This section searches for the strain along [100] under uniaxial stress at which Sn4SeS7 (Pm) has a volume per atom of 22.961 Å³, within 0.030 Å³. The runs use PBE+D3(BJ) in VASP. Results are available for -3, -1.5, 0, +1.5 and +3 %, and nowhere in between.

First, at -3 %: 22.633 Å³. The value so far is too low. Since stretching a crystal usually gives it more volume, the next run uses -1.5 %, which gives 22.790 Å³. By a linear estimate from the last two runs, the target lies at about +0.1 %. Running at 0 %, the nearest available setting, gives 22.946 Å³. That result is close enough to 22.961 Å³, and the search stops after three runs.